The task: find which of 13 crystals of three elements reaches a mean nearest-neighbour distance of 1.97 Å, within 0.03 Å, calculating one candidate at a time with RPBE in SIESTA 5.4.2. For all candidates the mean atomic mass is known beforehand:

| candidate | structure | mean atomic mass (u) |
|---|---|---|
| ScInO3 | R32 | 42 |
| SrLa2In | Heusler | 120 |
| Fe2CoPd | P4/mmm | 69 |
| KAsO2 | R-3m | 37 |
| InBP2 | R3m | 47 |
| Cd3TeC | Pmmm | 95 |
| ScAlN2 | P3m1 | 25 |
| MgMnF4 | Cmmm | 26 |
| TiSi3C4 | R3m | 23 |
| TaWMo2 | P2/m | 139 |
| MgIn2S4 | spinel | 55 |
| PbZrO3 | cubic perovskite | 69 |
| Cu9Ag3Sn4 | Pm | 86 |

Among crystals of three elements, a higher mean atomic mass mostly goes with a larger mean nearest-neighbour distance, according to earlier results. The search uses this.

1. The first candidate is TiSi3C4, with a mean nearest-neighbour distance of 1.93 Å.
2. The value is too low, so MgMnF4 is tried next for its higher mean atomic mass of 26 u. It gives 2.07 Å.
3. This is above the target. A candidate with a lower mean atomic mass should help, and ScAlN2 has one, at 25 u. Its result is 1.96 Å.

The search therefore ends here with the crystal sought.